I searched for the shear strain between [110] and [001] at which the band gap of CaO (rock salt) comes to 5.20 eV, with a tolerance of 0.01 eV, running HSE06 in the unnamed code. Keep in mind that I can only compute at 0, +1.8, +3.6 and +5.4 %.

My first run was at 0 %, which gives 5.31 eV.

With the first run placed at one end of the range of settings and its result too high, all remaining candidates lie on a single side. Among them, +3.6 % comes next, and it gives 5.24 eV.

The straight line through the last two results hits the target around +5.7 %. The closest setting is +5.4 %, and that gives 5.20 eV.

That is within the tolerance, so I stopped there.

For reference, this is the full list of runs, in the order they were done.

| strain (%) | band gap (eV) |
|---|---|
| 0 | 5.31 |
| 3.6 | 5.24 |
| 5.4 | 5.20 |